This entry records a search for the share of Be replaced by Mg that brings the lattice parameter a of Be (hcp) to 2.995 Å, with a tolerance of 0.050 Å. Each run uses PBEsol in Quantum ESPRESSO. Runs can be carried out at 0, 12.5, 75 and 100 %, and nowhere in between.

Starting at 100 %, the result is 3.185 Å.
A value above the target from the first run, taken at an end of the range, leaves only one direction open. Next in that direction is 12.5 %, with a result of 2.436 Å.
A straight line through the last two runs reaches the target at about 78 %. The nearest available setting is 75 %, which gives 3.007 Å.
That is close enough to the target of 2.995 Å, and the search stops after three runs.